The question was at which biaxial strain in the (0001) plane the band gap of HfSe2 (CdI2 type) reaches 0.3 eV, to within 0.1 eV. I've tried to answer it with LAK calculations in VASP. I should mention that the crystal structures were relaxed beforehand with PBE+D3(BJ), not with the method used here. We can run at -4.5, -3, -1.5 and 0 %, but not at anything in between or beyond those.

The first run, at 0 %, gave 0.7 eV.

The first run used a setting at one end of the range, and its result was too high. That leaves only the settings on one side, so I tried -3 % next, which gave 0.3 eV. That falls within the tolerance, so no further runs were needed.